## CaLi4MgSi2 (R3m): solving for the biaxial strain in the (0001) plane at a wanted energy above the undeformed crystal

Question: at what biaxial strain in the (0001) plane does the energy above the undeformed crystal of CaLi4MgSi2 (R3m) reach 5.1 meV/atom, within 0.3 meV/atom? I answered this with PBEsol calculations in GPAW. There are no runs outside -2, -1, +1 and +2 %, so intermediate settings cannot be checked.

The initial calculation at +2 % gives −1.5 meV/atom. Result of the first run is too low, and it was taken at the outermost setting. The search therefore continues on the only side left, with +1 %, giving −0.6 meV/atom.

Continuing in the same direction to −1 % gives 1.7 meV/atom. Right direction, too short. Going further, to −2 %, gives 5.1 meV/atom. That is within the tolerance of the target, so the search stops here after four runs.

For reference, here are the runs in the sequence they were done.

```
strain (%)  energy above the undeformed crystal (meV/atom)
2                                                     −1.5
1                                                     −0.6
−1                                                     1.7
−2                                                     5.1
```